Tuning the lattice parameter a of Mg3H4Se5 (P-3m1) by pressure

Which pressure gives Mg3H4Se5 (P-3m1) a lattice parameter a of 3.908 Å? The tolerance is 0.008 Å. Runs with PBE+D3(BJ) in GPAW 26.7.0 settle this. The permitted settings are 0, 2, 4 and 6 GPa. Runs at other settings are not possible.

The search starts at 2 GPa. The value there is 4.004 Å. The result up to now is too high. The relevant fact is that pressure usually shortens the lattice parameters. This points toward 6 GPa. At 6 GPa the value is 3.912 Å. The result matches the target of 3.908 Å within the tolerance. The search stops after two runs.